Finding the share of Pd replaced by Ir that gives Pd (fcc) a chosen shear modulus

At which share of Pd replaced by Ir does the shear modulus of Pd (fcc) reach 93 GPa, within 10 GPa? This section answers the question with PBEsol calculations in VASP. The runs can only be made at the following settings: 0, 25, 50, 75 and 100 %.

At 50 %, the first run gives a value of 133 GPa. The value is above the target. With only one run, the direction is not yet known, so we try 25 % next, which gives 97 GPa. This meets the tolerance, and the search finishes.